Sought: a crystal among 16 crystals of space group R32 whose maximum zone-centre phonon frequency without LO shift is 199.6 cm⁻¹, within 40.0 cm⁻¹. The maximum zone-centre phonon frequency without LO shift is obtained with PET-OMAD-S in UPET 0.3.1, for one candidate at a time. The mean atomic mass of each candidate is already known and is listed below.

| candidate | mean atomic mass (u) |
|---|---|
| Ni3Se2 | 66.80 |
| AlGaO3 | 28.94 |
| Ta3Nb3Ge2 | 120.85 |
| CO2 | 14.67 |
| Zr3Mo3Si2 | 77.21 |
| Ta3Nb3Pb2 | 154.50 |
| Ta3Nb3Al2 | 109.44 |
| Ag5Sn | 109.68 |
| Ta3Al2W3 | 143.54 |
| GeO2 | 34.88 |
| BaZrAl2O6 | 37.85 |
| SiO2 | 20.03 |
| Ag3SBr | 87.11 |
| Ni3S2 | 48.04 |
| TaW2N3 | 98.44 |
| Al2Ru3Mo3 | 80.63 |

Among crystals of space group R32, a higher mean atomic mass has mostly been found together with a lower maximum zone-centre phonon frequency without LO shift in earlier results, and the selection was guided accordingly.

The calculation for the first candidate, SiO2, yields 1123.7 cm⁻¹. The last value lies above the target. Moving to a higher mean atomic mass, Ta3Al2W3 (143.54 u) is calculated, and 313.3 cm⁻¹ is obtained. A crystal with a higher mean atomic mass is required, as the last value is too high. Ta3Nb3Pb2, whose mean atomic mass is 154.50 u, yields 209.8 cm⁻¹. The target 199.6 cm⁻¹ is thereby met, so this crystal was taken as the one looked for.